## Setting the strain normal to the plane of In4N3Cl3 (Cm) by varying the biaxial strain in the (001) plane

We ask at which biaxial strain in the (001) plane the strain normal to the plane of In4N3Cl3 (Cm) reaches −1.157 %, within 0.100 %. We answer this with PBEsol calculations in VASP. Calculations are available only at -1, -0.5, +0.5 and +1 %.

The first run, at −0.5 %, gives 0.664 %. The result to date is too high. The next step follows from the fact that a crystal that is stretched in a plane usually gets thinner across it. Setting +1 % gives −1.218 %. The search is complete after two runs, as this result lies within the tolerance. Interpolating the runs, we estimate that +0.951 % would give exactly −1.157 %.